We asked at which pressure the lattice parameter c of GeSn3C2 (P3m1) reaches 21.03 Å, to within 0.03 Å, and answered this with PBEsol calculations in GPAW. Only the settings 0, 4, 8 and 12 GPa are accessible in these calculations.

A first run at 0 GPa gives 21.47 Å.

Our value is too high. We know that pressure usually shortens the lattice parameters, so the next setting to try is 4 GPa, and it yields 21.24 Å.

Fitting a straight line to the last two points gives an estimate of about 7.7 GPa. The next run is at the nearest available setting, 8 GPa, and gives 21.03 Å.

That result lies within the tolerance, so the search stops after three runs.

For reference, every run discussed so far is collected in the following table in the order it was made.

| pressure (GPa) | c (Å) |
|---|---|
| 0 | 21.47 |
| 4 | 21.24 |
| 8 | 21.03 |